# SrTi2PbO6 (P4/mmm): finding the right pressure for a target change in volume per atom

Looking for the pressure that puts the change in volume per atom of SrTi2PbO6 (P4/mmm) at -5.65 % to within 0.20 %, using PET-OMAD-S calculations in UPET. The available settings are limited to 3, 6, 9 and 12 GPa, and the answer must be sought among these.

We started at 3 GPa and got -1.63 %. Since the first run already used an extreme setting and its value was too high, the search can only move one way. 6 GPa is next and gives -3.12 %.

Drawing a straight line through the last two points puts the target near 11.1 GPa. So next is 12 GPa: -5.77 %. This falls within the tolerance of the target, and the search ends after three runs.

All runs so far, in the order we ran them:

| pressure (GPa) | change in volume (%) |
|---|---|
| 3 | -1.63 |
| 6 | -3.12 |
| 12 | -5.77 |